# Locating a target value of density among crystals that contain ruthenium

The aim of this search is to identify, among 10 crystals that contain ruthenium, one whose density equals 8.222 g/cm³ to within 0.200 g/cm³. Each candidate was calculated individually with VASP 6.6.1 at the PBEsol level.

The following table gives the known mean atomic mass for every candidate.

```json
[
  {"candidate": "Al5Ru (Amm2)", "mean atomic mass (u)": 39},
  {"candidate": "Pd2Ru2SiGe (P-6m2)", "mean atomic mass (u)": 86},
  {"candidate": "Al8Co3Ru5 (Pmmm)", "mean atomic mass (u)": 56},
  {"candidate": "Al4CoRu (R-3m)", "mean atomic mass (u)": 45},
  {"candidate": "PdRu3Si4 (Amm2)", "mean atomic mass (u)": 65},
  {"candidate": "TiNbAl2Ru (I4mm)", "mean atomic mass (u)": 59},
  {"candidate": "Ru5Si3 (Pbam)", "mean atomic mass (u)": 74},
  {"candidate": "PtRu (Pmn2_1)", "mean atomic mass (u)": 148},
  {"candidate": "HfRuMoN3 (I4mm)", "mean atomic mass (u)": 70},
  {"candidate": "Ru6SiGe (R-3m)", "mean atomic mass (u)": 88}
]
```

The choice of the next candidate draws on earlier results for crystals that contain ruthenium, in which a higher mean atomic mass was mostly accompanied by a higher density. We began with PtRu, obtaining a density of 17.313 g/cm³. Being above the target, this result points to a lower mean atomic mass. Ru5Si3, with 74 u, was therefore calculated next and gives 9.592 g/cm³. A linear estimate from the two most recent results places the target near a mean atomic mass of 61 u. The nearest remaining candidate is TiNbAl2Ru, with 59 u, which yields 6.450 g/cm³. Joining the last two points by a straight line suggests a mean atomic mass of roughly 67 u. We therefore calculated PdRu3Si4 (65 u), the closest of those left, obtaining 8.205 g/cm³. This is the crystal sought, identified after four runs.